Calculations with PBE, carried out in VASP 6.6.1, were used to determine the pressure at which the band gap of TiPbSO2 (Amm2) equals 0.592 eV within 0.030 eV. Results exist for the settings 0, 4, 8 and 12 GPa only. Intermediate settings were not computed.

The search begins at 0 GPa, where the result is 1.276 eV. A value that is too high at the outermost setting leaves only one direction open. This was the outcome of the first run, and the search continued with 8 GPa, which gave 0.827 eV. A straight line through the last two runs reaches the target at about 12.2 GPa. The nearest available setting is 12 GPa, which gives 0.578 eV. As the result falls within the tolerance, the search is complete.

A complete list of the runs described above follows, arranged in the order of execution.

| pressure (GPa) | band gap (eV) |
|---|---|
| 0 | 1.276 |
| 8 | 0.827 |
| 12 | 0.578 |